## Finding the biaxial strain in the (0001) plane that gives AlGa7N8 (P3m1) a chosen mean nearest-neighbour distance

For AlGa7N8 (P3m1), we search for the biaxial strain in the (0001) plane that brings the mean nearest-neighbour distance to 1.9399 Å, accepting any result within 0.0020 Å. All runs use MACE-MPA-0 in MACE. Runs are available at -2, -1, 0, +1 and +2 % and at no other settings.

The first run, at 0 %, gives 1.9509 Å. The value obtained so far is too high. Since stretching a crystal usually moves its atoms apart, the next run uses −1 %, which gives 1.9392 Å. The result is close enough to the target of 1.9399 Å, and no further runs are needed.